To determine which of 12 crystals that contain tellurium has a volume per atom of 28.504 Å³ (tolerance 0.500 Å³), successive PBEsol calculations were performed in GPAW 26.7.0, one candidate at a time.

The mean atomic mass, which is already known for every candidate, is listed below.

| candidate | structure | mean atomic mass (u) |
|---|---|---|
| ZrVTe3S5 | P1 | 68.53 |
| AuBiTe4 | P2/m | 152.72 |
| Li2HgSiTeSe3 | P1 | 75.88 |
| Ge5Te2Se2S | P1 | 80.84 |
| Ge2SnTe3 | P1 | 107.80 |
| Li2Ag2TeSe | P4mm | 72.70 |
| CuTe | rock salt | 95.57 |
| Re2MoTeO12 | P4mm | 49.25 |
| Hg2TeSe | R3m | 151.94 |
| Sc2TeSeO | R3m | 62.50 |
| Cs3TeH | Pm-3m | 105.47 |
| Al2TeC | R3m | 48.39 |

The selection relied on a trend seen in earlier results for crystals that contain tellurium, in which a higher mean atomic mass usually accompanies a larger volume per atom.

The initial candidate was Re2MoTeO12, whose volume per atom came out at 14.527 Å³. The result lies below the target. The next candidate, Ge2SnTe3, has a higher mean atomic mass (107.80 u) and gave 27.628 Å³. Since the value was too low, Hg2TeSe was calculated next, its mean atomic mass of 151.94 u being higher. The result was 31.726 Å³. The search was therefore concluded without a match. The results, taken together with the guiding rule, place the mean atomic mass of the sought crystal between 107.80 u and 151.94 u, whereas no remaining candidate lies in that interval. Of the crystals examined, Ge2SnTe3 came nearest, with 27.628 Å³.